## Search over strain along [1-100] under uniaxial stress for the minimum direct gap of Al5GaN6 (P31m)

Target: minimum direct gap of 3.65 eV for Al5GaN6 (P31m), within 0.01 eV. Setting to vary: strain along [1-100] under uniaxial stress. Calculations with PBE in Quantum ESPRESSO 7.5. The available settings are -1, -0.5, 0, +0.5 and +1 %. Nothing in between can be run.

First run at 0 %: 3.59 eV. Under the target. A second setting is needed, +0.5 %. Result is 3.56 eV. From a straight line through the last two results: about −1.00 %. Nearest setting, −1 %, gives 3.65 eV. This is within the tolerance of the target. The search ends.

Table of runs, in order:

\begin{tabular}{lr}
\hline
strain (\%) & minimum direct gap (eV) \\
\hline
0 & 3.59 \\
0.5 & 3.56 \\
-1 & 3.65 \\
\hline
\end{tabular}